**Screening crystals that contain magnesium for a target maximum zone-centre phonon frequency without LO shift**

The task is to find, among 9 crystals that contain magnesium, a crystal whose maximum zone-centre phonon frequency without LO shift is 506.3 cm⁻¹ within 10.0 cm⁻¹. Each candidate is calculated in turn with PBEsol, using the unnamed plane-wave code. For each candidate the mean nearest-neighbour distance has been calculated before, and the values are listed in the table.

```
candidate          mean nearest-neighbour distance (Å)
La3MgO (Pm-3m)                                   2.731
Mg3Bi2 (P-3m1)                                   2.959
MgPbO3 (R3c)                                     2.076
MgTa2O6 (C2/m)                                   1.884
MgSnP2 (I-42d)                                   2.521
Mg3As2 (P-3m1)                                   2.664
Li2MgZrO4 (I-4m2)                                2.091
LiMgAs (P4/nmm)                                  2.611
MgSc (CsCl type)                                 3.085
```

Previous results for crystals that contain magnesium suggest that a larger mean nearest-neighbour distance generally accompanies a lower maximum zone-centre phonon frequency without LO shift. The choice of candidate is guided by this. The search opens with Mg3Bi2, which gives 231.4 cm⁻¹. The target has not been reached, and so the next choice is MgSnP2, with a smaller mean nearest-neighbour distance (2.521 Å). This gives 359.1 cm⁻¹. From a linear estimate, a mean nearest-neighbour distance of about 2.016 Å should hit the target. Of the remaining crystals, MgPbO3 is closest at 2.076 Å, and its result is 563.2 cm⁻¹. A straight line through the last two results puts the target at a mean nearest-neighbour distance of about 2.200 Å. Of the candidates left, Li2MgZrO4 (2.091 Å) comes nearest, and it gives 539.1 cm⁻¹. Taking the results so far together with the rule that has guided the search, the crystal we are looking for should have a mean nearest-neighbour distance between 2.091 Å and 2.521 Å. None of the candidates not yet tried falls within that range, so the search ends here. The closest result was that of Li2MgZrO4, at 539.1 cm⁻¹.